### Screening crystals of space group Amm2 for a given maximum zone-centre phonon frequency without LO shift

The aim of this search is a maximum zone-centre phonon frequency without LO shift of 1515 cm⁻¹ within 50 cm⁻¹ among 16 crystals of space group Amm2. The maximum zone-centre phonon frequency without LO shift of each candidate was calculated individually with GFN1-xTB in tblite. Each candidate's mean atomic mass is known in advance, as shown in the table below.

| candidate | mean atomic mass (u) |
|---|---|
| TiSi3C4 | 22.52 |
| GaAl3As4 | 56.29 |
| Si3PbC4 | 42.44 |
| In4SbAs2P | 95.23 |
| Ge7C | 65.05 |
| Al4BiP3 | 51.23 |
| B7SbN8 | 19.34 |
| AlB5P6 | 22.24 |
| ZrSi3C4 | 27.94 |
| In4AsP3 | 78.39 |
| In4As3P | 89.38 |
| B5SbN6 | 21.65 |
| B4BiP3 | 43.14 |
| CoRu7 | 95.80 |
| HfSi3C4 | 38.85 |
| Ge15C | 68.84 |

Among crystals of space group Amm2, a higher mean atomic mass has mostly gone with a lower maximum zone-centre phonon frequency without LO shift in earlier results, and I chose candidates accordingly.

1. The first candidate is TiSi3C4, whose maximum zone-centre phonon frequency without LO shift comes out as 734 cm⁻¹.
2. To raise the result, I turned to B7SbN8, which has a lower mean atomic mass of 19.34 u. Its result is 1539 cm⁻¹.

With this result, the crystal meets the target value 1515 cm⁻¹, and no further candidates were needed.